At which share of Si replaced by Ge does the Poisson's ratio of Si (diamond) come to 0.2395, within 0.0040? Calculations with Tersoff in LAMMPS 22 Jul 2025 are used to answer this. Only the settings 0, 37.5, 50, 87.5 and 100 % were available for the runs.

With the setting at 87.5 %, the first result is 0.2044.

Since the value is below the target and a single run gives no direction, a second run follows at 100 %, giving 0.1957.

From a linear estimate through the last two runs, the target lies near 37 %, so the next run is at 37.5 %, the closest setting available. It gives 0.2419.

That result lies close enough to 0.2395, so no further run is needed.